## Matching a wanted mean nearest-neighbour distance in Al2In2PN3 (Pmm2) by changing the strain along [100] under uniaxial stress

At what strain along [100] under uniaxial stress does Al2In2PN3 (Pmm2) reach a mean nearest-neighbour distance of 2.0565 Å, to within 0.0010 Å? I run PET-OMAD-S calculations in UPET to answer that. I can run the calculations at -1.5, 0, +1.5 and +3 % and at no other settings.

At 0 %, the first run comes out at 2.0433 Å. So far the value comes out too low. I choose +1.5 % next because stretching a crystal usually moves its atoms apart, and it gives 2.0500 Å. Drawing a straight line through the last two results, I expect the target near +3.0 %. I run the nearest available setting, +3 %, and get 2.0568 Å. This lies within the tolerance, so I stop the search.